**Candidates for a target band gap among crystals of space group I-42d**

The search covers 15 crystals of space group I-42d. Target: a band gap of 1.2 eV, tolerance 0.1 eV. Each candidate is calculated separately with AM05 in SIESTA 5.4.2.

Candidate mean nearest-neighbour distances from earlier calculations are tabulated below.

```
candidate  mean nearest-neighbour distance (Å)
GaAgTe2                                 2.6897
CdSiAs2                                 2.4485
InSn3                                   3.0265
Sn3Sb                                   3.0495
AlCuS2                                  2.2838
GeSnAs2                                 2.5806
AgInTe2                                 2.7948
ScCuS2                                  2.3443
ZnCl2                                   2.3060
NaGaTe2                                 2.7621
MgSiP2                                  2.3353
GeSnP2                                  2.4674
Sn3Bi                                   3.0643
CuAsSe2                                 2.4884
CuBiS2                                  2.4188
```

Guide for crystals of space group I-42d: a larger mean nearest-neighbour distance mostly means a smaller band gap, according to earlier results.

The first candidate is AgInTe2, with a band gap of 0.2 eV.

The result is below the target, so the next candidate has a smaller mean nearest-neighbour distance: GeSnAs2, at 2.5806 Å. It gives 0.0 eV.

Contrary to expectation, the result for GeSnAs2 moved away from the target. This shows that the mean nearest-neighbour distance does not account for everything. The search continues from here. Since the value falls short of the target, AlCuS2 is chosen next for its smaller mean nearest-neighbour distance of 2.2838 Å. Result: 2.0 eV.

From a straight line through the two latest results, the target corresponds to a mean nearest-neighbour distance of about 2.4025 Å. The next candidate is CuBiS2, at 2.4188 Å, with a result of 0.2 eV.

By a linear estimate from the last two results, the target lies at a mean nearest-neighbour distance near 2.3438 Å. ScCuS2, at 2.3443 Å, is the closest remaining candidate and gives 1.2 eV.

This crystal meets the target of 1.2 eV within tolerance. The search ends after five runs.